We look for the thickness of a film with (11-20) faces at which the work function of HfNbCN (R3m) reaches 3.90 eV, within 0.02 eV, using rev-vdW-DF2 in CP2K 2026.2. All crystal structures used here come from an earlier relaxation with LDA. Runs can only be done at 4.7, 6.3, 7.9 and 9.4 Å.

The first run, at 4.7 Å, gives 4.04 eV. Since the opening run used a limiting setting and its value was too high, only one side is left to try. Running 6.3 Å next gives 3.91 eV. The target of 3.90 eV is thus met within the tolerance after two runs.